Task: among 14 single layers that contain sulfur, find one with an in-plane Young's modulus of 152.03 N/m, within 3.00 N/m. Method: LDA. Program: SIESTA. One candidate per run.

Earlier calculations give the mean nearest-neighbour distance of each candidate. The table lists them.

```
candidate  mean nearest-neighbour distance (Å)
WS2                                     2.3939
InS                                     2.5127
MoSeS                                   2.4372
Tl2S                                    2.8611
NbSeS                                   2.4975
SnSeS                                   2.6277
GeSeS                                   2.4738
HfS2                                    2.5107
GeSnSe2S2                               2.5156
GaInS2                                  2.4239
BiSbTe2S                                2.9202
WSeS                                    2.4436
TaS2                                    2.4422
ZrSeS                                   2.5968
```

For single layers that contain sulfur, earlier results link mean nearest-neighbour distance and in-plane Young's modulus. A larger mean nearest-neighbour distance mostly comes with a lower in-plane Young's modulus. The choice below follows this. Start with GeSeS. The run gives 54.95 N/m. Too low. So the next candidate has a smaller mean nearest-neighbour distance. This is WS2, at 2.3939 Å. Result: 151.78 N/m. This is the crystal we were looking for. No further candidate is needed.